The task: find, among 11 point defects in crystals that contain antimony, a crystal whose change in volume per atom comes within 0.1 % of -1.2 %. The chgnet package computes one candidate after the other with CHGNet 0.3.0.

The table below shows the distance to the site's neighbours of every candidate, taken from earlier calculations.

| candidate | crystal structure | defect | mean distance to neighbours (Å) |
|---|---|---|---|
| Ga5Sb4P | R3m | 6.67% Ge | 2.6500 |
| Ga2In4Sb3P3 | Pmm2 | Si-doped, cell of 24 atoms | 2.5573 |
| K5Sr2Sb3 | I4/mmm | Ba-doped, cell of 30 atoms | 3.9313 |
| GaInSbAs | R3m | 25% Zn, +1.5% biaxial strain in the (0001) plane | 2.5908 |
| Al3Sb2As | P3m1 | Si-doped, cell of 36 atoms | 2.4769 |
| In6Sb5P | P-3m1 | 6.67% Sn | 3.1377 |
| SrCu2Sb2 | P4/nmm | 12.5% Bi | 2.8495 |
| AlGa4InSb6 | P3m1 | Hg-doped, cell of 36 atoms | 2.8191 |
| InAlSb2 | P3m1 | 25% Zn | 2.6988 |
| Al4Ga2Sb3As3 | Cm | 16.7% Se | 2.6319 |
| GaIn7Sb8 | P-4m2 | 6.25% Ge | 2.5890 |

Among point defects in crystals that contain antimony, a larger distance to the site's neighbours mostly goes with a larger change in volume per atom, according to earlier results. The search uses this to pick its next candidate. In6Sb5P with 6.67% Sn goes first, with a change in volume per atom of 1.1 %. Since the value lies above the target, we choose Si-doped Al3Sb2As for its smaller distance to the site's neighbours, 2.4769 Å. Its result is -1.2 %. The result meets the target of -1.2 %, so this crystal is the answer.